The task is to find, among 9 crystals that contain lead, a crystal whose transverse speed of sound is 1.14 km/s. A deviation of 0.10 km/s is allowed. The calculations use PET-OMat-S in UPET, one crystal after another. Each candidate comes with a known mean atomic mass, shown in the table.

| candidate | mean atomic mass (u) |
|---|---|
| Si5PbC6 (P31m) | 35 |
| Pb4TeSe2S (P4/mmm) | 143 |
| SiPb3 (P6_3mc) | 162 |
| Si8PbC (R3m) | 44 |
| GdAgPb (P6_3/mmc) | 157 |
| Pb5TeS4 (R-3m) | 129 |
| Si4GePbN8 (I-4) | 36 |
| NbFePb2O6 (Pmm2) | 66 |
| HgPb2Te3 (Imm2) | 166 |

To choose, we look at earlier results for crystals that contain lead. There, a lower transverse speed of sound mostly goes with a higher mean atomic mass.

1. For GdAgPb, the first candidate, we get 1.69 km/s.
2. We are too high. A crystal with a higher mean atomic mass should help. HgPb2Te3 has 166 u and gives 1.16 km/s.

The search ends here, since this crystal is the one we looked for.